In this example, the strain along [110] under uniaxial stress is sought at which the uniaxial stress of Y2Hf2O7 (Fd-3m) reaches -2.546 GPa, within 0.200 GPa. The question is answered by calculations with PBE in VASP. Calculations can be run only at the following settings: -1, -0.5, +0.5 and +1 %.

A value of -1.200 GPa is found in the first run, which is made at -0.5 %.

A value that is too high has been obtained. As more stretching needs more tensile stress, the next run is made at -1 %. This run yields -2.428 GPa.

This is within the tolerance, so the search is complete.